The goal is a crystal with a mean nearest-neighbour distance of 2.55 Å, within 0.04 Å. The candidates are 9 crystals that contain tin. We compute them one after another with HSEsol+SOC in the unnamed plane-wave code.

The following table gives the known mean atomic mass for all candidates.

| candidate | structure | mean atomic mass (u) |
|---|---|---|
| Ge5SnN8 | Pm | 42 |
| Si2Ge3SnN8 | Pm | 36 |
| ScHfSn | P4/nmm | 114 |
| CuPd2Sn | Pmmm | 99 |
| SiGe4SnN8 | Pm | 39 |
| Ni5Cu4Pd3Sn4 | Pmmm | 84 |
| Si3Ge2SnN8 | Pm | 33 |
| NiCu2Pd3Sn2 | Pmmm | 93 |
| Si5SnN8 | Pm | 27 |

In earlier results for crystals that contain tin, a higher mean atomic mass usually accompanies a larger mean nearest-neighbour distance. Candidates are chosen with this in mind. The search begins with Si2Ge3SnN8. Its mean nearest-neighbour distance is 1.78 Å. The result is too low. We therefore pick a crystal with a higher mean atomic mass: NiCu2Pd3Sn2, at 93 u. It gives 2.67 Å. A linear estimate from the last two results suggests a mean atomic mass near 85 u. The closest remaining candidate is Ni5Cu4Pd3Sn4, with 84 u. Its result is 2.63 Å. The result is too high. We therefore pick a crystal with a lower mean atomic mass: Ge5SnN8, at 42 u. It gives 1.83 Å. A total of four runs did not yield the wanted crystal. The search rule, together with these results, points to a mean atomic mass between 42 u and 84 u. None of the untried candidates has a mean atomic mass within these bounds. The result closest to the target was that of Ni5Cu4Pd3Sn4, at 2.63 Å.